# Matching a set maximum zone-centre vibration frequency for NbP (I4_1md) by varying the share of Nb replaced by Ta

Runs with PBEsol in the unnamed plane-wave code are used to determine the share of Nb replaced by Ta at which NbP (I4_1md) has a maximum zone-centre vibration frequency of 409.86 cm⁻¹, within 1.00 cm⁻¹. Runs can be carried out at 0, 25, 50, 75 and 100 %, and nowhere in between.

At 50 %, the first calculation gives 413.88 cm⁻¹. The result exceeds the target, and a second point is needed to see which way to go. At 0 % the value is 398.12 cm⁻¹. Since the target falls between the values at 0 % and 50 %, 25 % is tried next. It gives 410.12 cm⁻¹. That is close enough to the target of 409.86 cm⁻¹, and the search stops after three runs.